## Pressure required for a given volume per atom of Hf4Co7Ge6 (Im-3m)

Problem: find the pressure at which the volume per atom of Hf4Co7Ge6 (Im-3m) reaches 13.31 Å³ within 0.02 Å³. The volume per atom is calculated with PBEsol in VASP. Calculations are available only at the following settings: 0, 2.5, 5 and 7.5 GPa.

Starting at 0 GPa, the result is 13.63 Å³.

The setting 2.5 GPa is chosen next, since the value so far is too high and pressure lowers the volume per atom. The calculation at 2.5 GPa gives 13.47 Å³.

From the last two runs a linear estimate gives about 5.0 GPa, so the next run is at 5 GPa, the nearest setting to it. It returns 13.31 Å³.

With this result the target of 13.31 Å³ is reached within the tolerance, and the search stops.